# Finding the shear strain between [001] and [110] that gives BaZrO3 (cubic perovskite) a chosen band gap

The aim is to find the shear strain between [001] and [110] at which the band gap of BaZrO3 (cubic perovskite) reaches 3.05 eV, within 0.01 eV. Calculations with PBEsol in Quantum ESPRESSO answer this. Only the settings 0, +0.75, +1.5 and +2.25 % are accessible in the calculations.

At 0 %, the result is 3.16 eV.

The first run was made at an extreme setting. Its result was too high. This left only the settings on one side as candidates. The next choice was +1.5 %, which gave 3.10 eV.

A linear estimate puts the target at roughly +2.75 %. The nearest setting, +2.25 %, gives 3.06 eV.

With this result, the target of 3.05 eV is met within the tolerance. The search is complete.